The density of states near the Fermi level of 12 films that contain niobium is calculated one candidate at a time, with PBEsol in the unnamed code, until one comes within 0.03 states/eV per atom of 0.36 states/eV per atom. The table below lists the mean nearest-neighbour distance of each candidate as obtained in earlier calculations.

```
candidate          crystal structure                    film  mean nearest-neighbour distance (Å)
Nb8Ru(101)                         –  9 Å, Nb at the surface                               2.6406
NbNiSi(110)             half-Heusler                   4.0 Å                               2.3511
NbRh(101)                     P4/mmm                   9.1 Å                               2.6701
NbWCN(11-20)                    P3m1                   7.3 Å                               2.1010
NbCd3(111)                Cu3Au type                   7.3 Å                               2.9436
HfTi2NbN4(010)                  C2/m                   6.1 Å                               2.0174
Ti3Ta2NbC3(11-20)                  –  9 Å, Nb at the surface                               2.0760
NbW2Mo3(100)                    C2/m                  19.0 Å                               2.6808
Nb5CN4(110)                     I4/m                  19.7 Å                               2.1238
NbVO4(100)                      Imm2                   5.9 Å                               1.8289
TiNbSi4(010)                    Amm2                   5.3 Å                               2.4845
Nb4WMo5(110)                  P4/mmm                   6.8 Å                               2.7002
```

For films that contain niobium, a larger mean nearest-neighbour distance has in earlier results usually been accompanied by a higher density of states near the Fermi level. The next candidate was selected accordingly.

Nb8Ru(101) is calculated first and gives 1.02 states/eV per atom. This result is too high, so a crystal with a smaller mean nearest-neighbour distance is taken next: NbVO4(100), with 1.8289 Å. It gives 0.37 states/eV per atom. NbVO4(100) meets the target with 0.37 states/eV per atom, after two runs.